To find where the volume per atom of NbSi2C3 (P3m1) equals 11.48 Å³ within 0.03 Å³, we vary the pressure and calculate each setting with SevenNet-0 in SevenNet. We compute this quantity only at 0, 3, 6 and 9 GPa.

A first calculation at 0 GPa gives 11.71 Å³. The value so far is too high. Since pressure lowers the volume per atom, the next run uses 3 GPa, which gives 11.55 Å³. We continue in the same direction to 9 GPa, because the last step did not go far enough, and obtain 11.25 Å³. The runs at 3 GPa and 9 GPa enclose the target. A run at 6 GPa, in between, gives 11.39 Å³. The neighbouring settings 3 GPa and 6 GPa bracket the target of 11.48 Å³, yet both results lie outside the tolerance. Setting 3 GPa comes closest at 11.55 Å³. Linear interpolation between the two places the target near 4.3 GPa.